# Screening crystals of three elements for a chosen maximum zone-centre phonon frequency without LO shift

Which of 15 crystals of three elements has a maximum zone-centre phonon frequency without LO shift of 151.8 cm⁻¹, within 30.0 cm⁻¹? The maximum zone-centre phonon frequency without LO shift is computed one candidate at a time with AM05 in SIESTA. Each candidate's volume per atom, from earlier calculations:

| candidate | volume per atom (Å³) |
|---|---|
| InB3P4 (P-43m) | 14.83 |
| ZnSnN2 (R3m) | 13.76 |
| LiZnP (half-Heusler) | 15.45 |
| TiSiC2 (P6_3mc) | 11.69 |
| KCdSb (P4/nmm) | 30.93 |
| SnClF (P4/nmm) | 19.46 |
| Al2SbP (P-4m2) | 24.92 |
| SnSiO4 (F-43m) | 23.04 |
| Al2NiAg (Heusler) | 13.76 |
| LiPtSi (half-Heusler) | 15.41 |
| Pb3Te2Se (P-3m1) | 32.35 |
| YGaAs2 (P-4m2) | 28.15 |
| TaMoC2 (P4/mmm) | 10.54 |
| MgCuO2 (P-6m2) | 10.98 |
| LiTa2O5 (Cmcm) | 14.22 |

Earlier results for crystals of three elements show that a larger volume per atom mostly goes with a lower maximum zone-centre phonon frequency without LO shift, which guides the choice here.

1. MgCuO2 goes first and gives a maximum zone-centre phonon frequency without LO shift of 525.5 cm⁻¹.
2. Above the target. A larger volume per atom is tried with SnClF (19.46 Å³), which gives 291.4 cm⁻¹.
3. Linear estimate: the target sits at a volume per atom near 24.52 Å³. Of the remaining candidates, Al2SbP (24.92 Å³) is closest, giving 388.1 cm⁻¹.
4. That went against the rule of thumb: Al2SbP is further from the target, so more than the volume per atom matters. Since the value is too high, the next candidate is KCdSb, whose volume per atom is larger (30.93 Å³). Result: 149.8 cm⁻¹.

It matches 151.8 cm⁻¹, which ends the search after four runs.